# Sc2AlP3 (P-6m2): density as controlled by pressure

The aim is to find the pressure at which Sc2AlP3 (P-6m2) has a density of 3.32 g/cm³ (tolerance 0.01 g/cm³). Calculations were run with r2SCAN in VASP 6.6.1. The available settings are limited to 0, 2.5, 5, 7.5 and 10 GPa.

Run 1 is at 2.5 GPa and gives 3.24 g/cm³. The current value is too low, and pressure raises the density. The search therefore continued with 5 GPa, which produced 3.32 g/cm³. That lies close enough to 3.32 g/cm³, and the search stops after two runs.